Among 10 crystals of two elements, one with an electronic permittivity of 3.169, within 0.050, was to be found. Candidates were calculated one at a time with PBE+D3(BJ) in Quantum ESPRESSO. For each candidate the minimum direct gap was known beforehand from earlier calculations, as shown in the following table.

| candidate | minimum direct gap (eV) |
|---|---|
| AlF3 (ReO3 type) | 8.5 |
| CaF2 (fluorite) | 7.5 |
| CsBr (rock salt) | 4.4 |
| SnF4 (I4/mmm) | 3.3 |
| CsCl (rock salt) | 5.0 |
| SiO2 (I4/mcm) | 5.3 |
| CsF (rock salt) | 5.8 |
| SiS2 (CdI2 type) | 2.0 |
| CdCl2 (R-3m) | 3.7 |
| CsI (rock salt) | 4.0 |

Earlier results for crystals of two elements show that those with a larger minimum direct gap mostly have a lower electronic permittivity, and this was used to guide the choice of candidates. The first candidate taken was CsCl, and its electronic permittivity came out as 2.426. Too low, so the search moved to a smaller minimum direct gap, choosing CdCl2 at 3.7 eV. It gave 3.473. From a straight line through the last two results, a minimum direct gap of about 4.1 eV would be needed. CsI, with 4.0 eV, is the closest of those left and gave 2.800. The search has been stopped without a match. From the results so far and the rule that guided the search, the wanted crystal should have a minimum direct gap between 3.7 eV and 4.0 eV, but none of the untried candidates falls in that range. The closest result was that of CdCl2, with 3.473.